## Finding the share of Zn replaced by Cd at which ZnO (wurtzite) reaches a chosen lattice parameter a

For ZnO (wurtzite), the question is what share of Zn replaced by Cd gives a lattice parameter a of 3.5492 Å, within 0.0200 Å. Runs at different settings were calculated in the unnamed plane-wave code with PBEsol. Calculations can only be carried out at the following settings: 0, 33.3, 66.7, 83.3 and 100 %.

Starting at 33.3 %, the calculated value is 3.3597 Å. This is lower than the target. To see which direction helps, a second run is made at 0 %, with a result of 3.2299 Å. Drawing a straight line through the last two results puts the target at about 82 %. The closest available setting is 83.3 %, and there the value is 3.5467 Å. This result is close enough to the target of 3.5492 Å, and the search stops after three runs.